The aim is the strain along [001] under uniaxial stress giving SiGeO4 (Cmmm) a density of 5.31 g/cm³, within 0.01 g/cm³, found by PET-OMAD-S calculations in UPET. The runs are restricted to -1.5, 0, +1.5 and +3 %.

The search starts at 0 %, with 5.29 g/cm³. With the current value too low, the search moves to -1.5 %, because stretching a crystal usually lowers its density. This setting gives 5.32 g/cm³. As this lies within the tolerance, no further runs are needed. The search took two runs. The exact target of 5.31 g/cm³ corresponds, by interpolation, to about -1.00 %.